I search for the strain along [100] under uniaxial stress at which the uniaxial stress of GaInSbAs (Pmm2) comes to 1.19 GPa, accepting a deviation of 0.10 GPa. Each run is a PET-OMAD-S calculation in UPET. Runs are only possible at -2.4, -1.2, +1.2 and +2.4 %.

At -2.4 % I obtain -1.45 GPa. The result is too low. I know that more stretching needs more tensile stress, so the next setting is -1.2 %. It gives -0.73 GPa. A linear estimate from the last two runs puts the target at about +2.0 %. I use the nearest setting, +2.4 %, and obtain 1.52 GPa. With the target between the values at -1.2 % and +2.4 %, I go to +1.2 % and find 0.82 GPa. The results for +1.2 % and +2.4 % lie on either side of the target of 1.19 GPa, and there is no setting between them. Neither is within the tolerance. The closer one is +2.4 %, with 1.52 GPa. By linear interpolation the target corresponds to about +1.8 %.